The task is to find, among 8 crystals of three elements, a crystal whose extinction coefficient at 589 nm lies within 0.10 of 0.56. Candidates are calculated one after the other with rev-vdW-DF2 in VASP.

The following table lists the band gap of each candidate, taken from earlier calculations.

| candidate | structure | band gap (eV) |
|---|---|---|
| SiSbTe3 | R-3 | 0.339 |
| Hg4Se3S | P-1 | 0.762 |
| GeSnO3 | R-3 | 2.681 |
| ZnGeSe | P3m1 | 0.000 |
| B2PN | Amm2 | 0.272 |
| NbAlF8 | Amm2 | 4.209 |
| NbInF8 | Amm2 | 3.655 |
| HgGeSe | P3m1 | 0.000 |

Since earlier results for crystals of three elements show that those with a larger band gap mostly have a lower extinction coefficient at 589 nm, the band gap of each candidate offered a guide to where its extinction coefficient at 589 nm would lie.

For the first candidate, B2PN, the calculated extinction coefficient at 589 nm is 0.81. The result is too high. Turning to a larger band gap, the next candidate is Hg4Se3S (0.762 eV), which gives 0.75. The last two results, joined by a straight line, point to a band gap of about 2.314 eV. Running GeSnO3 (2.681 eV), the nearest remaining, gives 0.00. The search stops without a match. Based on the values obtained so far, a suitable crystal would need a band gap from 0.762 eV to 2.681 eV, and no remaining candidate has one in that range. Of the crystals computed, Hg4Se3S came nearest, with 0.75.